Exercise: screening germanium-doped crystals for a chosen substitution energy

I look among 8 germanium-doped crystals for one with a substitution energy of 0.449 eV, within 0.050 eV. Each candidate is calculated separately with PBEsol in GPAW.

Earlier calculations give the change in volume per atom for each candidate, as listed here.

```
candidate    crystal structure                      defect  change in volume (%)
GaIn2Te2Se                P3m1  Ge-doped, cell of 24 atoms                 0.162
Al2InAsP2                 P3m1  Ge-doped, cell of 24 atoms                 0.981
Ga3AlAs4                    Cm  Ge-doped, cell of 32 atoms                 0.863
AlGa3In2As6                 Pm  Ge-doped, cell of 24 atoms                 1.189
TaSi2                   P6_222  Ge-doped, cell of 27 atoms                 0.572
Nb6As5P                     C2  Ge-doped, cell of 36 atoms                 0.022
CuAsS                     Pnma  Ge-doped, cell of 24 atoms                −0.145
GaCuS2                   I-42d  Ge-doped, cell of 32 atoms                 0.994
```

In earlier results for germanium-doped crystals, the change in volume per atom and the substitution energy mostly rise together: a larger change in volume per atom usually means a higher substitution energy. I let this guide the search.

Starting with Ge-doped AlGa3In2As6, I find 1.071 eV.

The result is above the target. I therefore choose Ge-doped Ga3AlAs4, with a smaller change in volume per atom of 0.863 %, and get 1.398 eV.

The result for Ge-doped Ga3AlAs4 moved away from the target, against the rule of thumb, so change in volume per atom is not all that counts. I continue the search. Since the value is too high, I move to Ge-doped GaIn2Te2Se, whose change in volume per atom is smaller at 0.162 %. The result is 0.368 eV.

This is too low, so I take a crystal with a larger change in volume per atom next: Ge-doped TaSi2, whose change in volume per atom is 0.572 %. It gives 0.467 eV.

With this result I have found the crystal I was looking for.